Which of 13 crystals that contain scandium has a Debye temperature of 587 K, within 20 K, is determined by calculating the Debye temperature for one candidate at a time with PET-OMat-S in UPET. The table below lists the known mean atomic mass of each candidate.

```json
[
  {"candidate": "ScTaRu2 (Heusler)", "mean atomic mass (u)": 107.01},
  {"candidate": "YScN2 (P4/mmm)", "mean atomic mass (u)": 40.47},
  {"candidate": "Sc5In2N7 (I-4m2)", "mean atomic mass (u)": 39.46},
  {"candidate": "Sc7V (P-6m2)", "mean atomic mass (u)": 45.70},
  {"candidate": "ScAl2N3 (I-4m2)", "mean atomic mass (u)": 23.49},
  {"candidate": "LaScO3 (P-6m2)", "mean atomic mass (u)": 46.37},
  {"candidate": "ScInN2 (P4/mmm)", "mean atomic mass (u)": 46.95},
  {"candidate": "ScInN2 (P4/nmm)", "mean atomic mass (u)": 46.95},
  {"candidate": "La3ScBr3 (Pm-3m)", "mean atomic mass (u)": 100.20},
  {"candidate": "YScN2 (Cm)", "mean atomic mass (u)": 40.47},
  {"candidate": "YSc4Al2N7 (Cm)", "mean atomic mass (u)": 30.05},
  {"candidate": "ScInN2 (R3m)", "mean atomic mass (u)": 46.95},
  {"candidate": "CuScO2 (R-3m)", "mean atomic mass (u)": 35.12}
]
```

The choice is guided by earlier results for crystals that contain scandium, in which a higher mean atomic mass mostly came with a lower Debye temperature.

1. The search starts with YScN2 (Cm), which gives 692 K.
2. With the result too high, ScInN2 (P4/nmm) is calculated next, as its mean atomic mass of 46.95 u is higher. The value obtained is 592 K.

For ScInN2 (P4/nmm), the 592 K obtained lies within the tolerance, so ScInN2 (P4/nmm) is taken as the answer.